The search looked for a density of 14.4 g/cm³, within 0.4 g/cm³, among 10 crystals that contain iridium. Each candidate was calculated in turn in VASP 6.6.1 at the PBE level.

The candidates are listed below with their known mean atomic mass.

```
candidate	mean atomic mass (u)
CoIr (WC type)	126
Pd2IrSi2 (P4/mmm)	92
Na4CdIr (F-43m)	66
IrO2 (P4_2/mnm)	75
Li3YPdIr3 (P4mm)	99
NbIr (P4/mmm)	143
IrGeF6 (Fm-3m)	47
IrC (P4/nmm)	102
VIr3 (Cu3Au type)	157
Mg2Ir (R-3m)	80
```

The choice of candidates followed earlier results for crystals that contain iridium, in which a higher mean atomic mass mostly came with a higher density.

The first candidate was Na4CdIr, whose density came out as 5.1 g/cm³. The result was too low, so a crystal with a higher mean atomic mass was taken next: NbIr, whose mean atomic mass is 143 u. It gave 14.8 g/cm³. With this result the crystal sought was found, and no further candidates were calculated.